At what biaxial strain in the (0001) plane does MgCd2S3 (P3m1) reach a band gap of 2.45 eV, to within 0.01 eV? I run HSE06@PBE calculations in GPAW 26.7.0 to answer that. The geometries are those relaxed with PBEsol, a separate step with another method. I can run the calculations at 0, +1.2, +2.4 and +3.6 % and at no other settings.

The first result, at 0 %, is 2.55 eV. The first run was made at an extreme of the available settings, and the value obtained was too high. Only the settings on one side therefore remain, and +1.2 % is taken next. It gives 2.53 eV. The value moves toward the target without reaching it, so I go on to +3.6 % and get 2.33 eV. From the last two runs, a linear estimate gives about +2.2 %. The nearest available setting is +2.4 %, and there I get 2.45 eV. That result is close enough to 2.45 eV, and the search ends after four runs.

I put all the runs described so far into the following table, in the order I made them.

```
strain (%)	band gap (eV)
0	2.55
1.2	2.53
3.6	2.33
2.4	2.45
```